Searching crystals that contain sodium for a target longitudinal speed of sound

Among 10 crystals that contain sodium, one with a longitudinal speed of sound of 5.3 km/s, within 0.1 km/s, is sought. Candidates are calculated one at a time with WC in SIESTA 5.4.2. The mean atomic mass of each candidate is already known:

```
candidate   structure  mean atomic mass (u)
NaH         rock salt                  12.0
NaYS2            R-3m                  44.0
Na4HgSb2         R-3m                  76.6
NaSbSe2          R-3m                  75.7
KNa2Cl3          Immm                  31.9
KNa3O2          Pn-3m                  23.3
Na2YTe2F         Cmmm                  68.2
NaLiCu2Se2       P4mm                  52.5
Na4HgAs2         R-3m                  63.2
NaGe2       CdI2 type                  56.1
```

Within crystals that contain sodium, mean atomic mass and longitudinal speed of sound mostly move in opposite directions in earlier results, with a higher mean atomic mass giving a lower longitudinal speed of sound. This guides which candidate comes next.

The search starts with KNa2Cl3, which gives 4.2 km/s.

Since the value is too low, NaH follows, with its lower mean atomic mass of 12.0 u. The result is 6.0 km/s.

A straight line through the last two results puts the target at a mean atomic mass of about 19.7 u. Of those left, KNa3O2 comes nearest (23.3 u), and it gives 5.2 km/s.

This crystal meets the target within the tolerance, which ends the search.